This entry searches for the strain along [001] under uniaxial stress at which SrCuO2 (Cmcm) has a density of 5.46 g/cm³, within 0.01 g/cm³. All runs use PBEsol in VASP 6.6.1. Runs are available only at -3.6, -2.4, -1.2 and 0 %.

Starting at -3.6 % gives 5.49 g/cm³. The value is too high, and stretching a crystal usually lowers its density. So -1.2 % comes next. It gives 5.43 g/cm³.

A straight line through the two latest runs meets the target at about -2.4 %. At -2.4 %, the nearest setting, the run gives 5.46 g/cm³. This is within the tolerance. The search ends.